Among 8 tungsten vacancies, which one has a defect formation energy of 6.43 eV to within 0.06 eV? We calculate the defect formation energy with r2SCAN+D3(BJ) in VASP 6.6.1, taking one candidate at a time.

The following table gives the outward shift of the neighbours for each candidate. All values come from earlier calculations.

```
candidate   crystal structure                                               defect  mean outward shift of neighbours (Å)
TaWS4                   P-6m2                          W vacancy, cell of 23 atoms                                   0.1
WMoSe3S                  P3m1                          W vacancy, cell of 23 atoms                                   0.0
W2Mo2Se3S5               P3m1            W vacancy (next to 6 S), cell of 35 atoms                                   0.0
NbW3SeS7                 P3m1            W vacancy (site 1 of 3), cell of 35 atoms                                   0.0
W2SeS3                  P-3m1   W vacancy (next to 3 S and 3 Se), cell of 35 atoms                                   0.0
W2TeSe2S                 P3m1  W vacancy (next to 3 Se and 3 Te), cell of 23 atoms                                   0.0
NbWS4                   P-6m2                          W vacancy, cell of 23 atoms                                   0.1
WMoS4                   P-6m2                          W vacancy, cell of 23 atoms                                   0.0
```

The search is guided by a trend seen in earlier results for tungsten vacancies, namely that those with a larger outward shift of the neighbours mostly also have a higher defect formation energy.

We begin with the W vacancy in W2SeS3, whose defect formation energy comes out at 5.51 eV. Too low. Following the rule of thumb, we move to a larger outward shift of the neighbours and calculate the W vacancy in TaWS4 (0.1 Å), which gives 6.43 eV. This is close enough to the target of 6.43 eV, so this is the crystal we set out to find.